We ask at which strain along [100] under uniaxial stress the uniaxial stress of TaNb3P4 (C2) reaches −7.0 GPa, within 0.7 GPa. We answer this with PET-OMAD-S calculations in UPET. Calculations are available only at -2, -1, +1 and +2 %.

We begin with +1 %, which gives 3.3 GPa. The result to date is too high. The next step follows from the fact that more stretching needs more tensile stress. Setting −1 % gives −3.4 GPa. A linear estimate places the target near −2.1 %. The closest available setting is −2 %. The run gives −7.0 GPa. It matches −7.0 GPa within the tolerance. The search ends after three runs.